Looking for the biaxial strain in the (100) plane that gives YbScSi2 (Amm2) the wanted volume per atom

We want the volume per atom of YbScSi2 (Amm2) at 20.683 Å³, within 0.030 Å³, and need the biaxial strain in the (100) plane that gets us there. Method: MACE-MPA-0, program: MACE. The available settings are limited to -0.75, 0, +0.75 and +1.5 %, and the answer must be sought among these.

Run 1 at 0 % gives 20.249 Å³. With the value too low and knowing that stretching a crystal usually gives it more volume, we step over to +1.5 %. That run gives 20.695 Å³. Close enough to 20.683 Å³, so we're done.